**Tuning the mean nearest-neighbour distance of BaScInSi2 (Cmmm) through the biaxial strain in the (001) plane**

The mean nearest-neighbour distance of BaScInSi2 (Cmmm) is to be brought to 2.7612 Å, within 0.0030 Å, by choosing the biaxial strain in the (001) plane. Calculations use PBE in GPAW. Only the settings -2.4, -1.2, 0, +1.2 and +2.4 % are available for calculation.

A first calculation at 0 % gives 2.7850 Å.
The last result was too high. The relevant physical fact is that stretching a crystal usually moves its atoms apart. Accordingly, -1.2 % was chosen next. This run gave 2.7727 Å.
The last two runs, joined by a straight line, point to about -2.3 %. The closest available setting, -2.4 %, gives 2.7627 Å.
The deviation from 2.7612 Å is within the tolerance. In total, the search took three runs.